**Target lattice parameter c for WC (WC type): search over pressure**

The pressure is sought at which WC (WC type) has a lattice parameter c of 2.841 Å, to within 0.001 Å. The lattice parameter c is calculated with PBE using VASP 6.6.1. Runs can be performed at 0, 4, 8 and 12 GPa, and at no other setting.

Run 1 is made at 0 GPa and gives 2.850 Å.

It is known that pressure usually shortens the lattice parameters. As the value was too high, the search moved to 4 GPa, and the result was 2.842 Å. The result agrees with the target of 2.841 Å within the tolerance, so no further runs were made.